A crystal with a change in volume per atom of 0.55 %, within 0.09 %, was searched for among 15 oxygen-doped crystals that contain nitrogen. To this end, the change in volume per atom was computed with VASP 6.6.1, using PBE, for one candidate at a time. Below, the distance to the site's neighbours known from earlier calculations is tabulated for each of the candidates.

| candidate | crystal structure | defect | mean distance to neighbours (Å) |
|---|---|---|---|
| Al5GaN6 | P3m1 | O-doped, cell of 48 atoms | 1.9649 |
| ScZr3N4 | Pm-3m | O-doped, cell of 32 atoms | 2.3531 |
| WN | WC type | O-doped, +1.2% biaxial strain in the (0001) plane, cell of 36 atoms | 2.3489 |
| AlBN2 | R3m | O-doped, cell of 32 atoms | 2.0758 |
| MgSiN2 | R3m | O-doped, cell of 28 atoms | 1.8936 |
| Al6C3N2 | R-3m | O-doped, cell of 33 atoms | 2.0638 |
| Hf3CN2 | P-3m1 | O-doped, cell of 24 atoms | 2.3430 |
| TiHgN2 | P3m1 | O-doped, cell of 36 atoms | 2.2390 |
| Sc3InN4 | P4/mmm | O-doped, −2.4% biaxial strain in the (001) plane, cell of 32 atoms | 2.3103 |
| Al2Ga3InN6 | Cm | O-doped, cell of 24 atoms | 2.0860 |
| Fe3N | P6_322 | O-doped, cell of 24 atoms | 1.9826 |
| NbMoCN | P3m1 | O-doped, cell of 32 atoms | 2.2941 |
| Zr2HfN3 | P-3m1 | O-doped, cell of 36 atoms | 2.3285 |
| ZnAl6SnN8 | Pm | O-doped, cell of 32 atoms | 2.0438 |
| Zr2HfTiN4 | R3m | O-doped, cell of 32 atoms | 2.3173 |

The choice of the next candidate was based on earlier results for oxygen-doped crystals that contain nitrogen, according to which a larger distance to the site's neighbours is mostly accompanied by a smaller change in volume per atom.

A value of 7.69 % was obtained for the first candidate, O-doped AlBN2. The result lay above the target. Accordingly, a candidate with a larger distance to the site's neighbours was selected, namely O-doped ScZr3N4 (2.3531 Å), which gave 0.07 %. Fitting a straight line to the last two results pointed to a distance to the site's neighbours of about 2.3356 Å. Next was O-doped Zr2HfN3, with 2.3285 Å, the nearest available. Result: 0.02 %. Contrary to expectation, the value obtained for O-doped Zr2HfN3 lies further from the target, showing that the distance to the site's neighbours alone does not govern the outcome. The search was continued. A crystal with a smaller distance to the site's neighbours was required, since the result was too low. For O-doped Sc3InN4, with 2.3103 Å, the calculation yielded −0.14 %. The result for O-doped Sc3InN4 moved away from the target, contrary to the rule of thumb, which indicates that the distance to the site's neighbours is not the only factor. The search was nevertheless continued. As the value was too low, O-doped TiHgN2 was taken next because of its smaller distance to the site's neighbours of 2.2390 Å. A value of 0.79 % was obtained. According to a linear estimate, the target corresponded to a distance to the site's neighbours of about 2.2574 Å. The next candidate was O-doped NbMoCN (2.2941 Å), which gave 0.52 %. This crystal matches the target of 0.55 % within the tolerance and was accordingly taken as the result of the search.